### Screening crystals that contain calcium by maximum zone-centre phonon frequency without LO shift

Which of 12 crystals that contain calcium has a maximum zone-centre phonon frequency without LO shift of 402 cm⁻¹, within 20 cm⁻¹? To answer this, we calculated the maximum zone-centre phonon frequency without LO shift of the candidates one at a time, with PBEsol in VASP.

The table below lists the mean nearest-neighbour distance of the candidates, taken from calculations carried out earlier.

```json
[
  {"candidate": "CaTe", "structure": "P6_3/mmc", "mean nearest-neighbour distance (Å)": 3.09},
  {"candidate": "CaLi2GeO4", "structure": "I-42m", "mean nearest-neighbour distance (Å)": 1.89},
  {"candidate": "Ca3Sb2", "structure": "P-3m1", "mean nearest-neighbour distance (Å)": 3.15},
  {"candidate": "CaGaSiH", "structure": "P3m1", "mean nearest-neighbour distance (Å)": 2.07},
  {"candidate": "Na2CaOF2", "structure": "P4/mmm", "mean nearest-neighbour distance (Å)": 2.28},
  {"candidate": "CaCu5", "structure": "P6/mmm", "mean nearest-neighbour distance (Å)": 2.54},
  {"candidate": "Ca2MgSbN", "structure": "P4/mmm", "mean nearest-neighbour distance (Å)": 2.48},
  {"candidate": "Ca3AsBr3", "structure": "Pm-3m", "mean nearest-neighbour distance (Å)": 2.93},
  {"candidate": "Ca2Sc2As2C", "structure": "P-6m2", "mean nearest-neighbour distance (Å)": 2.57},
  {"candidate": "SrCa2Sb2", "structure": "P-3m1", "mean nearest-neighbour distance (Å)": 3.16},
  {"candidate": "CaMg2Sb2", "structure": "P-3m1", "mean nearest-neighbour distance (Å)": 2.92},
  {"candidate": "Ca3SnS", "structure": "Pm-3m", "mean nearest-neighbour distance (Å)": 2.84}
]
```

Since earlier work on crystals that contain calcium found that a larger mean nearest-neighbour distance usually accompanies a lower maximum zone-centre phonon frequency without LO shift, the candidates were chosen with this in mind.

The search opened with CaLi2GeO4, which gave 702 cm⁻¹. With the value above the target, we moved to Na2CaOF2, whose mean nearest-neighbour distance of 2.28 Å is larger, and found 399 cm⁻¹. This is the crystal that was sought, so the search ended here after two runs.